The question was which of 13 point defects in crystals that contain niobium would reach a substitution energy of -0.848 eV, to within 0.200 eV. To answer it, the substitution energy was calculated for one candidate after another with SevenNet-l3i5, using SevenNet.

The table below lists the change in volume per atom of each candidate, taken from earlier calculations.

| candidate | crystal structure | defect | change in volume (%) |
|---|---|---|---|
| TaNb2C3 | P2/m | Bi-doped, cell of 24 atoms | 3.60 |
| NbAlRu2 | Heusler | Ti-doped, cell of 32 atoms | -0.68 |
| Ti3NbO8 | Pmm2 | Bi-doped, cell of 24 atoms | 4.41 |
| NbO2 | I4_1/a | Ta-doped, cell of 24 atoms | -0.22 |
| Nb4N5 | I4/m | O-doped, cell of 36 atoms | 0.45 |
| TaNb2CN2 | C2 | P-doped, +2.4% biaxial strain in the (100) plane, cell of 24 atoms | 1.90 |
| Ti2Nb2CN3 | I4/mmm | B-doped, cell of 32 atoms | 0.96 |
| NbNiSi | half-Heusler | Fe-doped, cell of 24 atoms | 0.02 |
| Nb3W | Fm-3m | In-doped, cell of 32 atoms | 0.65 |
| HfNb2CN2 | P-3m1 | O-doped, cell of 24 atoms | -0.74 |
| NbPbO3 | cubic perovskite | Ga-doped, cell of 40 atoms | -0.56 |
| LaNbO4 | I4_1/a | Ti-doped, cell of 24 atoms | -1.16 |
| TaNbC | P3m1 | Zr-doped, cell of 27 atoms | 1.20 |

Earlier results for point defects in crystals that contain niobium showed that those with a larger change in volume per atom mostly had a higher substitution energy, and this was used to guide the choice of candidates.

The first candidate was P-doped TaNb2CN2, with a calculated substitution energy of 0.476 eV. To bring the value down, a candidate with a smaller change in volume per atom was needed. The choice was B-doped Ti2Nb2CN3, at 0.96 %, and its result was 2.019 eV. For B-doped Ti2Nb2CN3, the result went the wrong way, against the rule of thumb. The change in volume per atom was therefore not the whole story, and the search continued. To bring the value down, a candidate with a smaller change in volume per atom was needed. The choice was O-doped HfNb2CN2, at -0.74 %, and its result was -1.463 eV. A linear estimate from the last two results placed the target at a change in volume per atom of about -0.44 %. The nearest candidate left was Ga-doped NbPbO3 (-0.56 %), which gave -0.013 eV. Since the result was above the target, I moved to a smaller change in volume per atom and took Ti-doped NbAlRu2 (-0.68 %). This gave -0.719 eV. This crystal was therefore the one sought, found after five runs.